The target is a volume per atom of 24.406 Å³ for Ga2InAs2P (Imm2), within 0.200 Å³. The setting to vary is share of As replaced by Sb. Each run uses PBEsol in VASP 6.6.1. The settings at which a calculation may be performed are restricted to 0, 25, 50, 75 and 100 %.

Start at 0 %. The result is 23.482 Å³. An end setting was tried first, and the value was too low. The remaining settings all lie on one side of it. Next comes 25 %, which gives 24.403 Å³. This is within the tolerance. The search ends here.